We seek, among 14 crystals that contain oxygen, one with a band gap of 1.42 eV (tolerance 0.20 eV). Candidates are calculated one by one with revPBE in SIESTA 5.4.2. For reference, earlier calculations provide the formation energy of every candidate:

| candidate | structure | formation energy (eV/atom) |
|---|---|---|
| Mg3CdO4 | Pm-3m | −2.21 |
| HfWO4 | Cmmm | −2.44 |
| SrCoSO | Pmmm | −1.18 |
| HfWO5 | I4mm | −2.49 |
| HfO2 | P4_2/nmc | −3.33 |
| Na2AgSbO4 | P-6m2 | −0.89 |
| Ti2GeO6 | C222 | −2.46 |
| RbZr2InO6 | I-42m | −2.46 |
| MgTiAl2O6 | R-3 | −2.77 |
| ZrHfGe2O8 | I-4 | −2.45 |
| TiSi3O8 | R3m | −2.66 |
| LaLuTaAsO8 | Cm | −2.61 |
| HfTaO4 | P-4m2 | −2.75 |
| TiRuO3 | R3c | −1.91 |

In earlier results for crystals that contain oxygen, the formation energy and band gap mostly move in opposite directions, a higher formation energy going with a smaller band gap. This shapes the choice. We begin with HfWO4, which gives 0.00 eV. The value is too low. Moving to a lower formation energy, MgTiAl2O6 (−2.77 eV/atom) gives 3.10 eV. From the last two results, a straight line places the target at about −2.59 eV/atom in formation energy. We take LaLuTaAsO8 (−2.61 eV/atom) and obtain 2.01 eV. Linearly, the target corresponds to a formation energy of about −2.52 eV/atom. Among the remaining crystals, HfWO5, with −2.49 eV/atom, is nearest. It gives 1.48 eV. That is close enough to the target, so this crystal is the answer.